From 11 crystals that contain cobalt, a crystal with a maximum zone-centre phonon frequency without LO shift of 399.93 cm⁻¹, within 7.00 cm⁻¹, is to be found. Candidates are calculated singly with PET-OMat-S in UPET. For each candidate, the known mean atomic mass is given in the following table.

<table>
<tr><th>candidate</th><th>mean atomic mass (u)</th></tr>
<tr><td>InCoCu2 (P4mm)</td><td>75.2</td></tr>
<tr><td>Al6Co2RhIr3 (P-3m1)</td><td>79.9</td></tr>
<tr><td>Al3CoAg (P3m1)</td><td>49.5</td></tr>
<tr><td>Co7W (Fm-3m)</td><td>74.5</td></tr>
<tr><td>TaNbCo4 (P-6m2)</td><td>84.9</td></tr>
<tr><td>Co5AuSn2 (Amm2)</td><td>91.1</td></tr>
<tr><td>Co5AuSn6 (P-3m1)</td><td>100.3</td></tr>
<tr><td>NbAl10Co (R-3)</td><td>35.1</td></tr>
<tr><td>FeCoB (Amm2)</td><td>41.9</td></tr>
<tr><td>CoNiPd (I4mm)</td><td>74.7</td></tr>
<tr><td>CeFeCoGe2 (I-4m2)</td><td>80.0</td></tr>
</table>

In choosing among the candidates, use is made of the observation that, for crystals that contain cobalt, a higher mean atomic mass mostly goes with a lower maximum zone-centre phonon frequency without LO shift. The first candidate is CoNiPd, with a maximum zone-centre phonon frequency without LO shift of 258.07 cm⁻¹. The result is too low. FeCoB, whose mean atomic mass is lower at 41.9 u, follows and gives 532.22 cm⁻¹. Since the value is too high, Co7W is calculated next for its higher mean atomic mass of 74.5 u. The result is 270.18 cm⁻¹. Since the value is too low, Al3CoAg is calculated next for its lower mean atomic mass of 49.5 u. The result is 344.60 cm⁻¹. The search was ended without a match. From the results obtained and the rule applied in the search, the wanted crystal is expected to have a mean atomic mass between 41.9 u and 49.5 u, but none of the untried candidates falls in this range. The closest value was found for Al3CoAg, at 344.60 cm⁻¹.